Here we search 13 crystals of space group Fm-3m that contain antimony for a volume per atom of 15.088 Å³, to within 0.800 Å³. Each candidate is calculated in turn with MACE-MPA-0, using MACE.

Here is the mean atomic mass of every candidate, which is known beforehand.

```
candidate  mean atomic mass (u)
K2TaSbO6                   47.7
ScCd2SbO6                  48.8
Ba2AlSbO6                  51.9
Ca2AlSbO6                  32.5
K3SbCl6                    45.2
Na3Sb                      47.7
ScZn2SbO6                  39.3
K2CuSbBr6                  74.3
Pt7Sb                     185.9
ScHg2SbO6                  66.4
Sr2CuSbO6                  45.7
Cu3Sb                      78.1
Ca6Sb2AsN                  57.3
```

Previous results for crystals of space group Fm-3m that contain antimony point to a simple pattern. Where the mean atomic mass is higher, the volume per atom is mostly larger as well, and the search follows that. Candidate one is ScHg2SbO6, and it gives 13.290 Å³. Below target. Next is Cu3Sb, chosen for its higher mean atomic mass (78.1 u), and it gives 15.196 Å³. This crystal fits the target, and the search ends here.